We looked for a crystal among 9 films that contain nitrogen whose ionisation energy is 5.63 eV, within 0.09 eV, calculating one candidate at a time using HSE03 in VASP. The geometries used here come from an earlier relaxation with r2SCAN, not with the method that produced the tabulated values. Previous calculations already provide the band gap for all candidates. They are collected in the table.

```json
[
  {"candidate": "SiGeSnN4(010)", "crystal structure": "P2_1/m", "film": "6.3 Å", "band gap (eV)": 1.509},
  {"candidate": "AlGa2B3N6(010)", "crystal structure": "Cm", "film": "4.3 Å", "band gap (eV)": 1.655},
  {"candidate": "Sc3InN4(100)", "crystal structure": "I4/mmm", "film": "4.5 Å", "band gap (eV)": 2.039},
  {"candidate": "Sc5InN6(100)", "crystal structure": "C2/m", "film": "14.3 Å", "band gap (eV)": 0.988},
  {"candidate": "Sc4AlN5(010)", "crystal structure": "Immm", "film": "8.9 Å", "band gap (eV)": 1.238},
  {"candidate": "HfGeN2O(010)", "crystal structure": "Cc", "film": "12.3 Å", "band gap (eV)": 2.713},
  {"candidate": "Sc3AlN4(010)", "crystal structure": "C2/m", "film": "7.7 Å", "band gap (eV)": 1.452},
  {"candidate": "YScN2(010)", "crystal structure": "C2/m", "film": "9.9 Å", "band gap (eV)": 1.450},
  {"candidate": "AlGaPN(11-20)", "crystal structure": "P3m1", "film": "3.5 Å", "band gap (eV)": 3.235}
]
```

Among films that contain nitrogen, a larger band gap has mostly gone with a higher ionisation energy in earlier results, and the search uses this.

The search begins with Sc3InN4(100), which gives 4.31 eV.

Below the target, so the search turns to a larger band gap. For HfGeN2O(010), with a band gap of 2.713 eV, the result is 5.41 eV.

That is too low, so a crystal with a larger band gap comes next: AlGaPN(11-20), with a band gap of 3.235 eV. It gives 6.08 eV.

Result: none. Judging by the results so far and the search rule, the band gap of the wanted crystal should be between 2.713 eV and 3.235 eV. No candidate left to try has a band gap in that range. The best result, 5.41 eV, belongs to HfGeN2O(010).